We look for the biaxial strain in the (0001) plane at which Zn3CdSe2S2 (P3m1) has a minimum direct gap of 0.282 eV, within 0.009 eV, using LDA calculations in GPAW. A relaxation with PBE preceded these calculations and fixed the structures. Calculations are available only at the following settings: -3.6, -2.4, -1.2 and 0 %.

The first run, at -2.4 %, gives 0.358 eV.

This is too high, and one run does not show which way to go. A second run at -3.6 % gives 0.279 eV.

The search is complete, since the result now meets the target of 0.282 eV within the tolerance. It used two runs.